The goal is the biaxial strain in the (001) plane at which Ti2Pd (I4/mmm) has a density of 7.23 g/cm³, to within 0.01 g/cm³. Each run uses PBEsol in the unnamed plane-wave code. Runs are possible only at -1.5, -0.75, 0, +0.75 and +1.5 %.

The first setting tried is +0.75 %. It yields 7.16 g/cm³.

The result is too low, and stretching a crystal usually lowers its density. So -0.75 % is the next setting. It yields 7.23 g/cm³.

The target is 7.23 g/cm³, and this result lies within the tolerance. We stop here.